Calculations with r2SCAN in VASP 6.6.1 are used to identify which of 17 crystals that contain copper reaches a mean nearest-neighbour distance of 2.31 Å, within 0.03 Å. The candidates are treated one at a time.

Each candidate's mean atomic mass is known from the outset and appears in the table below.

\begin{tabular}{lrr}
\hline
candidate & structure & mean atomic mass (u) \\
\hline
Cu3Au4PdSn4 & C2/m & 129.98 \\
ZnCu2SnSe3S & Cm & 72.52 \\
TaCoCu & Imma & 101.14 \\
VCu3Se4 & I-43m & 69.68 \\
CaCuSb & P6\_3/mmc & 75.13 \\
TiCu3O4 & P2/m & 37.81 \\
CuSiO3 & R3c & 27.93 \\
GaCu4Ag2Sn & Amm2 & 82.29 \\
TaAlCoCu & Pmm2 & 82.60 \\
BaCuF3 & cubic perovskite & 51.57 \\
CuI & wurtzite & 95.22 \\
Al4CuRh & P4/mmm & 45.73 \\
Cu2Pt2Te3S & I4/mmm & 116.51 \\
BeCu2SnSe4 & Ama2 & 71.34 \\
Ca2CuO3 & Immm & 31.95 \\
In2Ni3Cu3 & R-3m & 74.54 \\
CuAgHgSiS4 & I-4 & 66.04 \\
\hline
\end{tabular}

In crystals that contain copper, as earlier calculations show, a higher mean atomic mass mostly coincides with a larger mean nearest-neighbour distance. The search takes this tendency as its guide.

1. The first calculation, for GaCu4Ag2Sn, yields 2.60 Å.
2. Too high, then. Moving to a lower mean atomic mass leads to BaCuF3 (51.57 u), for which the calculation returns 2.28 Å.

That matches the target of 2.31 Å, so this crystal is the one being looked for.